Finding the biaxial strain in the (001) plane that gives Li2CO3 (C2/c) a chosen maximum zone-centre phonon frequency without LO shift

For Li2CO3 (C2/c), the task is to find the biaxial strain in the (001) plane at which the maximum zone-centre phonon frequency without LO shift equals 1466.3 cm⁻¹ to within 1.0 cm⁻¹. The runs below are PBEsol calculations done in VASP. You may choose only among 0, +0.8, +1.6 and +2.4 %, since no other settings can be run.

A first calculation at 0 % yields 1480.3 cm⁻¹.

The first run used a setting at one end of the range, and its value came out too high. Only settings on one side remain, so the next run uses +0.8 %. It gives 1475.2 cm⁻¹.

A straight line through the last two runs reaches the target at about +2.20 %. The nearest available setting is +2.4 %, which gives 1462.7 cm⁻¹.

The last two runs define a straight line, which crosses the target at about +1.94 %. At +1.6 %, the nearest available setting, the result is 1469.7 cm⁻¹.

The search ends without a match. Between +1.6 % and +2.4 % the result passes 1466.3 cm⁻¹, yet both values stay outside the tolerance. The best available choice is +1.6 %, which gives 1469.7 cm⁻¹. A linear estimate places the target at about +1.99 %.